**Finding the biaxial strain in the (0001) plane that gives CdPbTeSe (R3m) the wanted mean nearest-neighbour distance**

At which biaxial strain in the (0001) plane does the mean nearest-neighbour distance of CdPbTeSe (R3m) reach 3.032 Å, within 0.001 Å? We answer this with calculations using RPBE in Quantum ESPRESSO. The available settings are -1.5, -1, -0.5 and 0 %, and runs can only be done at these values.

For a start, we try 0 %, which gives 3.048 Å. So far the value is too high. Here some physics helps: stretching a crystal usually moves its atoms apart. Following that, we try -0.5 % and get 3.042 Å.

A straight line through the last two runs reaches the target at about -1.33 %. The nearest setting available is -1.5 %, and it gives 3.031 Å. That meets the target: at -1.5 %, the value is 3.031 Å. We needed three runs to get here.